**Finding the thickness of a film with (110) faces at which ThSiO4 (I4_1/amd) attains a chosen minimum direct gap**

The aim here is to find at which thickness of a film with (110) faces the minimum direct gap of ThSiO4 (I4_1/amd) comes to 4.70 eV, within 0.02 eV. I answer this with r2SCAN+SOC calculations in the unnamed plane-wave code. For the geometries, I used structures relaxed beforehand with a different method, r2SCAN. Calculations can be carried out only at the following settings: 5, 7.6, 10.1 and 12.6 Å.

The initial calculation at 5 Å resulted in 4.35 eV. My first run, at an end of the range of settings, fell short of the target. With every remaining setting on one side of it, I continued with 10.1 Å and obtained 4.71 eV. The result agrees with the target within the tolerance, and the search was complete after two runs.